Which of 14 crystals that contain sulfur comes to a band gap of 0.660 eV, give or take 0.050 eV? To find out, TPSS calculations in VASP are run for one candidate at a time. Structural relaxation was done separately, with r2SCAN+D3(BJ), prior to the calculations reported here.

The following table lists the candidates with the mean atomic mass of each, taken as known.

```
candidate,structure,mean atomic mass (u)
Sn3Se4S2,P3m1,81.8
Sn2Se3S,Pc,84.4
Ta2SnSe4S2,P3m1,95.6
NbMo2Se3S3,P3m1,68.7
MoS3,P4/ncc,48.0
Sn2SeS3,Cm,68.8
Sn2SeS3,Pm,68.8
Sn2Se3S,Cm,84.4
GaHgSeS,R3m,95.3
ZrHf2Se4S2,Cm,92.0
GaInSeS,R3m,73.9
Ta2ReSe4S2,P3m1,103.1
Ge4Se7S,Pm,72.9
Sn2SeS3,P-1,68.8
```

Earlier results for crystals that contain sulfur show that those with a higher mean atomic mass mostly have a smaller band gap, and this guides the choice of candidates. The search opens with Sn2Se3S (Cm), for which the result is 0.842 eV. Since the result lies above the target, the next candidate should have a higher mean atomic mass. The crystal ZrHf2Se4S2, with 92.0 u, gives 0.663 eV. This result lies within the tolerance, and the crystal is the one sought.